The question addressed here is which shear strain between [010] and [001] gives NaLaTi2O6 (Amm2) a mean nearest-neighbour distance of 2.030 Å, with a tolerance of 0.002 Å. The answer is obtained from MACE-MPA-0 calculations in MACE. Calculations are available only at the following settings: 0, +1.8, +3.6 and +5.4 %.

An initial calculation at 0 % yields 2.065 Å. At the extreme setting used first, the computed value is too high. The remaining settings lie on a single side, and +3.6 % is taken next. It gives 2.041 Å. A linear estimate based on the last two results places the target near +5.3 %. The run is made at the closest available setting, +5.4 %, and yields 2.030 Å. The result matches the target within the tolerance, and the workflow stops after three runs.